Matching a wanted elastic constant C11 within a set of crystals that contain silicon

Which of 10 crystals that contain silicon has an elastic constant C11 of 505 GPa, within 2 GPa? We calculate the elastic constant C11 for one candidate at a time, with r2SCAN+rVV10 in the unnamed plane-wave code.

We already have the volume per atom for all candidates from earlier calculations. They are listed below.

```
candidate	structure	volume per atom (Å³)
SiGe3	P-4m2	21.853
MgSiAs2	I-42d	23.195
SiGeS4	P-4m2	21.520
SiGe	zinc blende	21.161
MgSiP2	I-42d	20.726
TiSiS4	P-4m2	22.123
SiSnS4	P-4m2	23.276
MgSiO3	R3c	8.319
BaMg4Si3	P4/mmm	22.653
SiPbS4	P-4m2	23.827
```

We choose the next candidate with a rule from earlier results. For crystals that contain silicon, the elastic constant C11 is mostly lower when the volume per atom is larger.

1. We start with TiSiS4. The result is 129 GPa.
2. Too low. We need a smaller volume per atom, so we take MgSiO3 (8.319 Å³). It gives 505 GPa.

This is the crystal we want. It took two runs to find it.